We look for the thickness of a film with (0001) faces at which AlGaO3 (R-3) has an electron affinity of 3.00 eV, within 0.01 eV. The runs use PBE in Quantum ESPRESSO 7.5. The set of settings for which results can be obtained is limited to 4.5, 8.9, 13.4 and 17.9 Å.

Starting at 13.4 Å gives 3.02 eV. Since the value exceeds the target and one run gives no direction, the next run is at 17.9 Å. The result is 2.99 eV. This meets the target 3.00 eV within the tolerance. The search ends, having taken two runs.